Among 13 crystals of space group R32, one with a maximum zone-centre phonon frequency without LO shift of 512 cm⁻¹ (tolerance 10 cm⁻¹) is sought. Each candidate is calculated in turn at the SevenNet-0 level in SevenNet.

Values of mean nearest-neighbour distance for each candidate, from earlier calculations, are listed below.

```
candidate  mean nearest-neighbour distance (Å)
Co5Pd                                     2.50
SrSc2SnO6                                 2.05
LaLu2YO6                                  2.20
ScGaO3                                    2.02
TaNbH2O6                                  1.55
Al2SnPbO6                                 1.99
YTlO3                                     2.26
ZrAl2PbO6                                 1.99
SrHfTi2O6                                 2.03
ScAlO3                                    1.97
SrZrAl2O6                                 1.97
InFeO3                                    2.08
TiAlO3                                    1.95
```

The selection uses a trend from earlier results for crystals of space group R32: where the mean nearest-neighbour distance is larger, the maximum zone-centre phonon frequency without LO shift is mostly lower.

1. Starting with InFeO3, the result is 581 cm⁻¹.
2. The result exceeds the target. The next candidate has a larger mean nearest-neighbour distance: LaLu2YO6 (2.20 Å), which gives 629 cm⁻¹.
3. For LaLu2YO6, the value shifted in the wrong direction. The mean nearest-neighbour distance therefore does not determine the result alone, and further candidates are needed. Since the value is above the target, YTlO3 is chosen next for its larger mean nearest-neighbour distance of 2.26 Å. It yields 519 cm⁻¹.

Result: YTlO3, with 519 cm⁻¹. The target of 512 cm⁻¹ is met after three runs.